**Dependence of the lattice parameter c of SrTi2PbO6 (P4/mmm) on pressure**

This experiment determines, with PET-OMat-S in UPET 0.3.1, the pressure at which SrTi2PbO6 (P4/mmm) has a lattice parameter c within 0.0060 Å of 7.8714 Å. The available settings are limited to 0, 2, 4 and 6 GPa, and each run uses one of these.

At 0 GPa the first result is 7.9156 Å. The current result is too high. It is known that pressure usually shortens the lattice parameters, so the search moves to 2 GPa, where the value is 7.8852 Å. Not far enough yet. The next setting, 4 GPa, lies further in the same direction and returns 7.8563 Å. No setting meets the tolerance. The target of 7.8714 Å lies between the results for the neighbouring settings 2 GPa and 4 GPa, but neither result is close enough. The nearer is 2 GPa, with 7.8852 Å. A straight line between the two results reaches the target at about 3.0 GPa.